This search targets a band gap of 0.641 eV, within 0.008 eV, for Mo2TeS3 (P3m1). The variable is the strain along [11-20] under uniaxial stress, and HSE06 calculations in the unnamed plane-wave code supply each value. A prior relaxation with rVV10 supplies the crystal structures for these calculations. Only the settings -1, -0.5, 0, +0.5 and +1 % enter the calculations, so the answer must come from among them.

The first run, at 0 %, gives 0.561 eV. This is too low, and a single run does not show which way to go, so a second run follows at +0.5 %. It gives 0.522 eV. A linear estimate places the target at about −1.03 %. Taking the nearest available setting, −1 %, we obtain 0.639 eV. The value now falls within the tolerance, which ends the search after three runs.

For reference, the table below gives the full sequence of runs described so far.

```
strain (%)  band gap (eV)
0                   0.561
0.5                 0.522
−1                  0.639
```